**Searching among crystals of space group P4/mmm for a target Fermi velocity**

Out of 13 crystals of space group P4/mmm, we wanted the one whose Fermi velocity is 6.9 ×10⁵ m/s, give or take 0.2 ×10⁵ m/s. Each candidate was calculated in turn with optB86b-vdW, using VASP. Before these calculations, the structures were relaxed with PBE, which is a different method from the one used for the values here. What we did know from the start is the mean atomic mass of each crystal:

```
candidate  mean atomic mass (u)
GaAgTeSe                     96
Al2CoNi                      43
NaInSe                       72
VCoSi2                       42
GaHgTeSe                    119
Al2CoRu                      53
Mg2NiAu                      76
Al2CoRh                      54
NaGaTeSe                     75
Al2NiCu                      44
CoMoSi2                      53
CoWSi2                       75
GaCuTeSe                     85
```

A helpful pattern from earlier work on crystals of space group P4/mmm is that those with a higher mean atomic mass mostly have a higher Fermi velocity. We can use that to decide which candidate to try.

Starting with NaGaTeSe, the calculated Fermi velocity is 2.9 ×10⁵ m/s. That is too low, so the next candidate should have a higher mean atomic mass: GaHgTeSe, with a mean atomic mass of 119 u. It gives 7.9 ×10⁵ m/s. That is too high, so the next candidate should have a lower mean atomic mass: GaAgTeSe, with a mean atomic mass of 96 u. It gives 7.9 ×10⁵ m/s. The value is too high. Going to a lower mean atomic mass leads to GaCuTeSe at 85 u, which gives 7.0 ×10⁵ m/s. This is close enough to the target of 6.9 ×10⁵ m/s, so the search ends here, after four runs.